Finding the pressure that gives ZrRu (CsCl type) a desired product of resistivity and mean free path

For ZrRu (CsCl type), the pressure is sought at which its product of resistivity and mean free path comes to 16.30 ×10⁻¹⁶ Ω m², within 0.10 ×10⁻¹⁶ Ω m², by means of PBE calculations performed with Quantum ESPRESSO. Calculations are available only at 0, 3, 6 and 12 GPa, so the answer can be given only in terms of these settings.

The first setting tried is 0 GPa, which gives 17.10 ×10⁻¹⁶ Ω m².
The opening run used a setting at the limit of the range, and its value turned out to be too high. This left only one side of the range open, so the search moved on to 3 GPa, where the value was 16.37 ×10⁻¹⁶ Ω m².
The result is thus within the tolerance, which concludes the search after two runs.